The task is to find which of 9 crystals that contain potassium has a band gap of 2.3 eV, within 0.2 eV. The band gap is calculated for one candidate at a time, with r2SCAN in GPAW 26.7.0. The structures used here come from an earlier relaxation with PBEsol.

The mean atomic mass is known for all candidates. The table lists it.

```
candidate,structure,mean atomic mass (u)
KLiTa2O6,R3,50
K3TeH,Pm-3m,49
K2MgZnF6,Fm-3m,28
KNa2AlF6,Fm-3m,23
RbKPtI6,F-43m,120
KNa2ScF6,Fm-3m,24
KBaHfNbO6,F-43m,54
K2MoO4,spinel,34
KAuTe,P6_3/mmc,121
```

Within crystals that contain potassium, the band gap is mostly smaller where the mean atomic mass is higher. This rule from earlier results directs the search.

1. The first run is for K3TeH. It gives 3.6 eV.
2. Too high a value calls for a higher mean atomic mass. The next candidate is KBaHfNbO6, at 54 u. The result is 2.9 eV.
3. This is above the target. The next crystal is RbKPtI6, whose mean atomic mass of 120 u is higher. It gives 0.4 eV.

The search ends without a match. The results so far place the wanted mean atomic mass between 54 u and 120 u. None of the untried candidates has a mean atomic mass in that range. The closest result is that of KBaHfNbO6, at 2.9 eV. The search used three runs in total.